## Screening crystals that contain sodium for a target formation energy

The aim is to find, among 11 crystals that contain sodium, one with a formation energy of -0.4084 eV/atom within 0.0500 eV/atom. Candidates are calculated one by one using PBEsol in the unnamed code.

Earlier calculations give the following values of mean nearest-neighbour distance for the candidates.

```
candidate            mean nearest-neighbour distance (Å)
Na2Ag8Te3Se3 (Pmm2)                               2.7761
NaSbTe2 (R-3m)                                    3.1000
Na2SeO4 (Fddd)                                    1.8514
Na2H6SeSO10 (P1)                                  1.3546
Na3Bi (P6_3/mmc)                                  3.1652
Na2CeYSe4 (C2/m)                                  2.8998
Na2LiSc3N3Cl3 (Cm)                                2.3255
KNaTa2S6 (P4/mmm)                                 2.5925
Ba2NaReO6 (Fm-3m)                                 2.1218
Na2Ag3Cl5 (C2/m)                                  2.7298
NaSbTe2 (P4/mmm)                                  3.0516
```

The choice of candidate is guided by earlier results for crystals that contain sodium: in these, the mean nearest-neighbour distance and formation energy mostly rise together, so a larger mean nearest-neighbour distance points to a higher formation energy.

The search starts with Ba2NaReO6. Its formation energy comes out at -2.3930 eV/atom. Too low. The next choice is Na3Bi, whose mean nearest-neighbour distance of 3.1652 Å is larger, and it yields -0.3026 eV/atom. The last two results, joined by a straight line, indicate a mean nearest-neighbour distance of around 3.1124 Å. The closest candidate still available is NaSbTe2 (R-3m) (3.1000 Å). Its result is -0.4396 eV/atom. The value is close enough to -0.4084 eV/atom, so this is the crystal required.